# Finding the biaxial strain in its plane that gives HgSbSeS2 (single layer) a chosen ionisation energy

Our task is to find the biaxial strain in its plane that brings the ionisation energy of HgSbSeS2 (single layer) to 5.88 eV, within 0.01 eV. Each trial is a calculation with PBEsol, run in VASP. Runs can only be made at 0, +0.8, +1.6 and +3.2 %.

The search begins at 0 %, and this run gives 5.83 eV. The opening run, at one extreme of the settings, fell short of the target. Because of this, only settings on one side are left. We try +0.8 % next and obtain 5.88 eV. The result lies within the tolerance, so no further runs are needed.